# Reaching a target volume per atom in NiSi (P2_13) by adjusting the biaxial strain in the (001) plane

This section asks what biaxial strain in the (001) plane brings the volume per atom of NiSi (P2_13) to 11.00 Å³. A tolerance of 0.01 Å³ applies, and the calculations use LDA in VASP. Runs can be carried out at -1, 0, +1 and +2 %, and at no other setting.

Starting at 0 %, the calculation returns 10.94 Å³. The value so far is too low. It is known that stretching a crystal usually gives it more volume. The next run therefore uses +1 %, which gives 11.00 Å³. This result is within the tolerance. No further run is needed.